The target is a transverse speed of sound of 2.379 km/s, with a tolerance of 0.030 km/s. We compute candidates from 9 crystals that contain platinum one after the other, using MACE-MPA-0 in MACE.

We take the volume per atom of each candidate from earlier calculations and collect it in the table below.

| candidate | structure | volume per atom (Å³) |
|---|---|---|
| AlPt3 | Cu3Au type | 15.1 |
| Co2Ni2PtSi10 | R3m | 13.8 |
| Y4Pt4GeSn3 | P-43m | 24.5 |
| NbPt4MoSi6 | Pm | 15.0 |
| Co2NiPt | R3m | 12.5 |
| MnFePd3Pt3 | P2/m | 15.1 |
| FeNi6Pt | Fm-3m | 11.8 |
| NiPtRu2 | P4mm | 13.7 |
| PtIrSiGe | Pmn2_1 | 15.5 |

Among crystals that contain platinum, a larger volume per atom has mostly gone together with a lower transverse speed of sound in earlier results, and the search makes use of this. Candidate one is Co2Ni2PtSi10, which yields 2.898 km/s. To lower the result, we pick PtIrSiGe, whose volume per atom is larger at 15.5 Å³. The calculation gives 2.376 km/s. The value meets the target of 2.379 km/s within the tolerance, so this crystal is the one we want.